The question is which of 10 crystals that contain antimony has a bulk modulus of 72.4 GPa, within 2.0 GPa. It is answered by calculating the bulk modulus of the candidates one by one, with PET-OMat-S in UPET 0.3.1. Earlier calculations have provided the volume per atom of all candidates. They are collected in the following table.

```
candidate,structure,volume per atom (Å³)
In2Ni3Cu3Sb2,Pmm2,16.62
AlGa3SbAsP2,Pmm2,23.63
Al3GaB2Sb6,P31m,25.97
Al3InSb3As,Cm,29.81
Al2GaSbN2,P2_1,15.29
Ga3InSb4,I-42m,31.56
GaB3SbN3,R3m,15.45
SrCuSb,half-Heusler,26.21
Ga4In4Sb3As3P2,C2,28.14
CaFeCoSb2,I-4m2,20.26
```

Earlier results for crystals that contain antimony show that those with a larger volume per atom mostly have a lower bulk modulus. This is used to guide the choice of the next candidate.

The search is started with SrCuSb. Its bulk modulus comes out as 45.8 GPa.

This result is too low, so a crystal with a smaller volume per atom is chosen next: CaFeCoSb2, whose volume per atom is 20.26 Å³. It gives 71.8 GPa.

The crystal that was sought has thus been found.